# Screening of crystals that contain manganese for a chosen density

Among 9 crystals that contain manganese, one with a density of 4.242 g/cm³ is sought. The tolerance is 0.200 g/cm³. Calculations use PBEsol in GPAW 26.7.0 and cover one candidate per run. Known mean atomic masses of the candidates:

```
candidate	structure	mean atomic mass (u)
Mn2TeSe	R-3m	79.11
TaMnC	I-4m2	82.63
Mn2CoCuGe2	P-6m2	62.94
MnInO3	P6_3/mmc	43.55
Mn2ZnTe3	P-3m1	93.01
Li4MnF7	F-43m	17.97
MnCo	R-3m	56.94
Mn2Al3Co	P4/mmm	41.63
VMnO3	R32	30.78
```

Earlier results cover crystals that contain manganese. Within this group, the density is mostly higher when the mean atomic mass is higher. This trend guides the next choice. The first calculation is for MnInO3. The result is 6.273 g/cm³. The value lies above the target. So the next candidate should have a lower mean atomic mass. VMnO3 is chosen, at 30.78 u. Its result is 5.051 g/cm³. A linear estimate from the last two results gives a mean atomic mass of about 22.33 u. The closest remaining candidate is Li4MnF7, with 17.97 u. Its result is 2.431 g/cm³. Outcome: no crystal found. Range expected for the mean atomic mass: 17.97 u to 30.78 u. This range follows from the results so far and the search rule. No untried candidate lies within it. Closest result: 5.051 g/cm³, obtained for VMnO3. Runs made in total: three runs.